## Searching crystals that contain phosphorus for a target minimum direct gap

The question is which of 9 crystals that contain phosphorus has a minimum direct gap of 4.58 eV, within 0.10 eV. We calculate the minimum direct gap one candidate at a time with G0W0@PBEsol in VASP 6.6.1. The crystal structures had been relaxed beforehand with PBE. Here is the known mean atomic mass for every candidate.

| candidate | structure | mean atomic mass (u) |
|---|---|---|
| Al4P3N | P-43m | 26.86 |
| AlP | zinc blende | 28.98 |
| Ga4AsP3 | Amm2 | 55.84 |
| FeP2 | Pnnm | 39.26 |
| Li3PS4 | I-42m | 22.50 |
| GaInP2 | R3m | 61.62 |
| GaInP2 | P-4m2 | 61.62 |
| AlGa2As2P | Imm2 | 57.87 |
| Al2InP3 | Pmm2 | 43.62 |

Earlier results for crystals that contain phosphorus show that a higher mean atomic mass mostly goes with a smaller minimum direct gap. We use that to guide the choice. We start with GaInP2 (P-4m2). Its minimum direct gap is 1.38 eV. The result is below target, so a lower mean atomic mass is called for. Li3PS4 has 22.50 u and comes out at 4.57 eV. This is the crystal we were looking for, so the search stops after two runs.